**Finding the pressure that gives ZnGa4CdO8 (F-43m) the wanted band gap**

I looked for the pressure that brings the band gap of ZnGa4CdO8 (F-43m) to 2.89 eV, within 0.03 eV, using r2SCAN in GPAW. The crystal structures were relaxed beforehand with a different method, PBEsol. We can only run at 0, 5, 10 and 20 GPa, which means the closest match among those is the best we can report.

The first run, at 0 GPa, gives 2.59 eV.

That first value was too low, and because it came from the setting at the edge of the range, there's just one direction left to try. 5 GPa came next and gave 2.76 eV.

Going by a straight line through the previous two points, the target should be near 8.8 GPa. At 10 GPa, the nearest setting on offer, the result is 2.90 eV.

That sits within the tolerance of the target, so no further runs are needed. Total: three runs.